Finding the share of In replaced by Ga that gives InP (zinc blende) the wanted transverse speed of sound

This search looks for the share of In replaced by Ga at which the transverse speed of sound of InP (zinc blende) hits 2.822 km/s to within 0.050 km/s, using LDA as implemented in CP2K. Only 0, 25, 50, 75 and 100 % are available as settings for a run.

At 50 % the result is 3.044 km/s. Too high, but one point says nothing about the direction. A second run at 0 % gives 2.648 km/s. Fitting a straight line to the last two runs gives an estimate of about 22 %. We take 25 %, as close as we can get, and obtain 2.828 km/s. That is close enough to 2.822 km/s to count, so the search ends after three runs.